Goal: a minimum direct gap of 2.04 eV for HfTi3O8 (C2/m), within 0.01 eV, set by strain along [010] under uniaxial stress. All runs are PBEsol calculations in VASP. The answer must come from runs at -3, -1.5, 0, +1.5 and +3 %, since these are the only settings that can be computed.

The first run, at 0 %, gives 1.94 eV. This is too low, and one run does not show which direction raises it. A second run at +3 % gives 1.88 eV. The last step went the wrong way. The next run, on the other side at -3 %, gives 2.04 eV. This is close enough to 2.04 eV. The search is complete.